The aim is to find, among 12 crystals of space group P2/m, a crystal whose formation energy is -0.496 eV/atom within 0.080 eV/atom. We calculate one candidate after another, using PET-OMAD-S in UPET. For each candidate, the volume per atom is available from previous calculations and is listed below.

<table>
<tr><th>candidate</th><th>volume per atom (Å³)</th></tr>
<tr><td>Si5Ge</td><td>20.420</td></tr>
<tr><td>HfTaNb2N4</td><td>10.687</td></tr>
<tr><td>YAlIn2N4</td><td>12.044</td></tr>
<tr><td>MgInTe2I</td><td>31.417</td></tr>
<tr><td>ScInN2</td><td>11.864</td></tr>
<tr><td>Cu3AuGe4</td><td>16.044</td></tr>
<tr><td>VW3Si8</td><td>13.176</td></tr>
<tr><td>ZrTiN2</td><td>10.566</td></tr>
<tr><td>YScAl2N4</td><td>10.508</td></tr>
<tr><td>Cu3PtSn4</td><td>18.775</td></tr>
<tr><td>ZrTi2N3</td><td>10.184</td></tr>
<tr><td>Sc4Al2GaInN8</td><td>10.495</td></tr>
</table>

Within crystals of space group P2/m, earlier results show the volumes per atom and formation energies mostly rising together, with a larger volume per atom usually meaning a higher formation energy. This is what guides our choice.

Starting with Cu3PtSn4, we get -0.203 eV/atom.

The value is too high. VW3Si8 has a smaller volume per atom, namely 13.176 Å³, so it comes next, giving -0.475 eV/atom.

This is the crystal we were looking for, and the search ends here.